The question is simple to state: what pressure gives ZnGe4S5 (I4/mmm) a mean nearest-neighbour distance of 2.5462 Å, to within 0.0020 Å? Calculations with WC in SIESTA 5.4.2 provide the answer. For this question, I am limited to 0, 2, 4 and 6 GPa.

I start with a run at 6 GPa and obtain 2.5307 Å. My result is too low at this point. Since pressure usually brings the atoms closer together, the next setting should be 2 GPa. It gives 2.5512 Å. Somewhere between 2 GPa and 6 GPa the target must be reached, so I run 4 GPa next. The result is 2.5417 Å. No setting meets the tolerance. The target of 2.5462 Å lies between the results for 2 GPa and 4 GPa, which are neighbours, but neither is close enough. The closest is 4 GPa, with 2.5417 Å. A straight line between the two results reaches the target at about 3.1 GPa.